This section seeks the thickness of a film with (010) faces that brings the mean nearest-neighbour distance of VWSi4 (Cmmm) to 2.5161 Å within 0.0030 Å, using a series of r2SCAN calculations in VASP. The set of settings at which calculations were possible is limited to 3.9, 7.8, 11.7 and 15.6 Å.

Calculated at 7.8 Å, the value is 2.4906 Å. This value is too low. Since a single run does not indicate in which direction to proceed, a second calculation is made at 15.6 Å, which yields 2.5237 Å. Between 7.8 Å and 15.6 Å the value passes through the target. A calculation at 11.7 Å, inside this range, gives 2.5149 Å. This lies within the tolerance around the target of 2.5161 Å, and the search ends after three runs.